I wanted to find, among 9 crystals with the fcc structure, one with a bulk modulus of 46.1 GPa give or take 10.0 GPa. Each candidate was calculated in turn with LDA in VASP 6.6.1. The table below lists the mean nearest-neighbour distance of every candidate, as known from earlier calculations.

| candidate | mean nearest-neighbour distance (Å) |
|---|---|
| Pd | 2.717 |
| Ag | 2.831 |
| Ni | 2.422 |
| Rh | 2.656 |
| Ru | 2.651 |
| Mn | 2.426 |
| Pt | 2.759 |
| Ti | 2.828 |
| Li | 3.005 |

In earlier results for crystals with the fcc structure, the ones with a larger mean nearest-neighbour distance mostly had a lower bulk modulus, which is what I used here. First I calculated Pt and got 307.3 GPa. This is too high, so a crystal with a larger mean nearest-neighbour distance is next: Li, with 3.005 Å. It gives 15.0 GPa. That is too low. The next candidate has a smaller mean nearest-neighbour distance. It is Ag, at 2.831 Å, and it gives 138.9 GPa. Going through my results again, the search rule says the crystal I want should have a mean nearest-neighbour distance somewhere from 2.831 Å to 3.005 Å. I checked the candidates I haven't run yet, and none of them lands there. The closest value I have is 15.0 GPa, for Li, so I'll leave the search at that.